Among 11 crystals of space group P-4m2, one is sought whose Fermi velocity lies within 0.100 ×10⁵ m/s of 4.292 ×10⁵ m/s. Candidates are calculated one after the other, using SCAN in VASP 6.6.1.

The mean atomic mass of each candidate is already known and listed below.

| candidate | mean atomic mass (u) |
|---|---|
| WGeC2 | 70.1 |
| TiWC2 | 63.9 |
| Al2AsN | 35.7 |
| MoSiC2 | 37.0 |
| GeSnPb2 | 151.4 |
| Sb2AsN | 83.1 |
| PbC3 | 60.8 |
| InAuP2 | 93.4 |
| VWC2 | 64.7 |
| BSbN2 | 40.1 |
| InAuSb2 | 138.8 |

The choice is guided by earlier results for crystals of space group P-4m2. In these, a higher mean atomic mass mostly comes with a higher Fermi velocity.

First candidate: Sb2AsN, with a Fermi velocity of 4.737 ×10⁵ m/s.

Above the target. The search turns to WGeC2, whose mean atomic mass is 70.1 u, a lower value. Its result is 5.806 ×10⁵ m/s.

The run for WGeC2 went the wrong way. The mean atomic mass evidently does not settle the outcome by itself. Because the result is too high, Al2AsN is calculated next. Its mean atomic mass of 35.7 u is lower, and it yields 4.348 ×10⁵ m/s.

This crystal is the match. The search took three runs.